Selecting one of the crystals that contain oxygen by its effective hole mass

r2SCAN+D3(BJ)-ATM calculations in the unnamed plane-wave code are run on 10 crystals that contain oxygen, one at a time, until one shows an effective hole mass of 1.3 mₑ within 0.1 mₑ. The band gap of every candidate is known from earlier calculations and listed below.

<table>
<tr><th>candidate</th><th>structure</th><th>band gap (eV)</th></tr>
<tr><td>ZnSn3O4</td><td>Pmm2</td><td>0.67</td></tr>
<tr><td>As4S3O3</td><td>C2</td><td>2.44</td></tr>
<tr><td>TeSeO6</td><td>R-3</td><td>1.60</td></tr>
<tr><td>MgZnO2</td><td>P-3m1</td><td>2.67</td></tr>
<tr><td>LiAg3O2</td><td>R-3m</td><td>1.18</td></tr>
<tr><td>CaGaAsO</td><td>P6_3mc</td><td>2.10</td></tr>
<tr><td>CaZnC2O6</td><td>R-3</td><td>4.81</td></tr>
<tr><td>ZrHfGe2O8</td><td>Cm</td><td>4.58</td></tr>
<tr><td>ZnSn3O4</td><td>P-1</td><td>1.20</td></tr>
<tr><td>LaAl2BiO6</td><td>R32</td><td>3.24</td></tr>
</table>

In earlier results on crystals that contain oxygen, the effective hole mass was mostly larger for those with a larger band gap. This trend guides the choice. We begin with CaGaAsO. Its effective hole mass comes out as 0.2 mₑ. Since the value falls short of the target, we pick LaAl2BiO6, with a larger band gap of 3.24 eV. Its result is 1.8 mₑ. A straight line through the last two results puts the target at a band gap of about 2.88 eV. Of the remaining candidates, MgZnO2 comes nearest (2.67 eV) and gives 1.3 mₑ. This is the crystal the search was looking for. It took three runs.